This entry records a search for the share of Ga replaced by Al at which GaP (zinc blende) attains a lattice parameter a of 5.472 Å to within 0.002 Å, using PET-OMAD-S in UPET. For this question the available runs cover 0, 25, 50, 75 and 100 % only.

Starting at 25 %, the calculation gives 5.447 Å. The value lies below the target. With only one point it is unclear in which direction to move, so the next run is at 75 %. It gives 5.463 Å.

The last step went the right way but not far enough, so the next run is at 100 %, further on, and gives 5.471 Å. This result lies within the tolerance, and the search ends.